Calculations with PBE in GPAW seek the pressure at which the density of Al2NiRh (P4/mmm) equals 7.10 g/cm³, within 0.01 g/cm³. Calculations are available only at 0, 1.5, 3, 4.5 and 6 GPa.

The first run is made at 0 GPa. The result is 6.92 g/cm³.
The result so far was too low. Since pressure raises the density, the next run used 3 GPa. It gave 7.04 g/cm³.
A straight line through the last two runs reaches the target at about 4.5 GPa. The nearest available setting is 4.5 GPa. It gives 7.09 g/cm³.
The result lies within the tolerance. No further runs were needed.